Setting the share of Hg replaced by Zn for a target density in CdHg3S4 (P-43m)

At which share of Hg replaced by Zn does the density of CdHg3S4 (P-43m) reach 4.2 g/cm³, to within 0.1 g/cm³? Calculations with MACE-MPA-0 in MACE answer the question. The available runs cover 0, 33.3, 66.7 and 100 % and nothing in between.

A first run at 66.7 % returns 5.1 g/cm³.

The result lies above the target, and one run cannot tell whether to raise or lower the setting. A second run at 100 % probes this and gives 4.2 g/cm³.

With the target reached within the tolerance, no further runs are needed. In total the search took two runs.